Task: find which of 15 crystals of space group Pmc2_1 had a net spin moment per atom of 0.637 μB, within 0.030 μB. The net spin moment per atom was calculated with PBE in VASP, one candidate at a time.

The volume per atom of each candidate was already known from earlier calculations:

\begin{tabular}{lr}
\hline
candidate & volume per atom (Å³) \\
\hline
Ga2FeCo & 12.86 \\
FeMo2B2 & 10.48 \\
GaFeNi3Ge3 & 13.69 \\
Al2FeCo & 12.41 \\
Ba2Mn3Ge & 27.84 \\
FeCo2WP2 & 11.65 \\
CaCoSb & 20.68 \\
NbCoPtSi3 & 14.61 \\
Y6FeNi & 26.04 \\
Fe2Ni2SiP & 11.10 \\
Mn3NiSi2 & 11.54 \\
VCo2NiSi2 & 11.81 \\
SrMnPt & 22.96 \\
Fe3NiAsP & 11.84 \\
Ni2WSi3 & 13.06 \\
\hline
\end{tabular}

The next candidate was chosen using earlier results for crystals of space group Pmc2_1, in which a larger volume per atom mostly came with a smaller net spin moment per atom.

Run 1 was on SrMnPt. The net spin moment per atom came to 0.000 μB.

Below target, so the search went to Mn3NiSi2, whose volume per atom of 11.54 Å³ is smaller. Result: 0.974 μB.

From a straight line through the last two points, the target lay at a volume per atom of about 15.49 Å³. NbCoPtSi3, at 14.61 Å³, was the closest match left, and it gave 0.000 μB.

Linear estimate from the last two results: target at a volume per atom of about 12.60 Å³. Closest remaining candidate was Al2FeCo (12.41 Å³). Result: 0.566 μB.

The last two results, joined by a straight line, placed the target near a volume per atom of 12.13 Å³. The nearest candidate left, Fe3NiAsP at 11.84 Å³, was run next and gave 0.639 μB.

Its result lay within the tolerance, so this was the crystal looked for. The search ended after five runs.